Which of the 13 point defects in crystals that contain selenium reaches a change in volume per atom of -1.127 %, within 0.200 %, follows from calculations with PET-MAD-S 1.6+D3(BJ) in UPET, run for one candidate at a time.

Earlier calculations provide the distance to the site's neighbours of every candidate. The table shows these values.

```
candidate     crystal structure                      defect  mean distance to neighbours (Å)
WSeS                      P-6m2  Te-doped, cell of 24 atoms                            2.709
HfSe2                 CdI2 type                     5.56% P                            2.512
CdSe                   wurtzite  Bi-doped, cell of 36 atoms                            2.823
Ga3InSe3S                  P3m1  Sn-doped, cell of 32 atoms                            2.619
ZnCu2GeSe2S2             Pmn2_1                       25% I                            2.759
Bi2Sb2Se3S3                  Pm                     16.7% P                            2.652
Zr2HfSe4S2                 P3m1  Bi-doped, cell of 36 atoms                            3.080
Mo4Te3Se5                  P3m1  As-doped, cell of 36 atoms                            2.527
Mo4Se7S                    P3m1  Te-doped, cell of 36 atoms                            2.702
MoTeSe                    P-6m2   P-doped, cell of 24 atoms                            2.396
Cd2SeS                     P3m1  Zn-doped, cell of 32 atoms                            2.429
GeSn4Se5S5                 P3m1                      20% Cl                            2.809
SnSe2                 CdI2 type   I-doped, cell of 27 atoms                            3.045
```

In earlier results for point defects in crystals that contain selenium, the change in volume per atom is mostly larger when the distance to the site's neighbours is larger. The candidates are chosen with this in mind.

The search starts with I-doped SnSe2, whose change in volume per atom comes out at 3.146 %. Since the value lies above the target, the search picks Bi2Sb2Se3S3 with 16.7% P, whose distance to the site's neighbours of 2.652 Å is smaller. It gives -1.131 %. This matches the target of -1.127 %, and the search ends after two runs.